At which pressure does the volume per atom of TaNbO5 (Pm) come to 13.80 Å³, within 0.02 Å³? I answered this with calculations using PBE in VASP 6.6.1. Only 0, 1.5, 3, 4.5 and 6 GPa can be used as settings.

I started at 0 GPa, which gives 14.10 Å³. The value so far is too high. Since pressure lowers the volume per atom, I moved to 3 GPa, which gave 13.90 Å³. A straight line through the last two runs reaches the target at about 4.5 GPa. The nearest available setting is 4.5 GPa, which gives 13.80 Å³. That is close enough to the target of 13.80 Å³, and no further runs were needed.

The following table gives the complete sequence of runs described above.

| pressure (GPa) | volume per atom (Å³) |
|---|---|
| 0 | 14.10 |
| 3 | 13.90 |
| 4.5 | 13.80 |